The task is to determine the strain along [0001] under uniaxial stress that brings the volume per atom of HfTi3WC5 (R3m) to 10.53 Å³, allowing a deviation of 0.01 Å³. Each run is a PBEsol calculation in VASP. Consider only 0, +1, +2 and +3 %, since runs at any other setting are not possible here.

The run at 0 % returns 10.41 Å³. With the value too low, the next setting is chosen on the side indicated by the fact that stretching a crystal usually gives it more volume. This is +2 %, and the result is 10.53 Å³. Since this agrees with the target 10.53 Å³ within the tolerance, the search stops here.